**Search over share of As replaced by Sb for a target volume per atom of AlInAsP (Pm)**

For AlInAsP (Pm), the share of As replaced by Sb was sought at which the volume per atom equalled 26.013 Å³ to within 0.200 Å³. The volume per atom was calculated with PBE using SIESTA. Only the settings 0, 25, 50, 75 and 100 % were accessible to the calculations.

The search began at 75 %, where the result was 27.753 Å³.

The value was above the target. To establish the direction of change, a second run was made at 25 %, and it gave 26.135 Å³.

The value was within the tolerance, so the search concluded after two runs.